Thickness of a film with (001) faces as a control parameter for the ionisation energy of Sr3SiO (Pnma)

At which thickness of a film with (001) faces does the ionisation energy of Sr3SiO (Pnma) come to 1.956 eV, within 0.004 eV? This is determined from HSE12s calculations carried out in VASP. The calculations were performed on structures relaxed beforehand with HSE06. The available runs are restricted to 3.5, 7, 10.6 and 14.1 Å, and no intermediate settings can be computed.

Starting at 14.1 Å, the calculation returns 1.899 eV.

The search began at an extreme of the available settings. The value obtained there was too low, which leaves only settings on one side. Of these, 10.6 Å is taken next and gives 1.956 eV.

This value meets the target of 1.956 eV within the tolerance, and no further run is needed.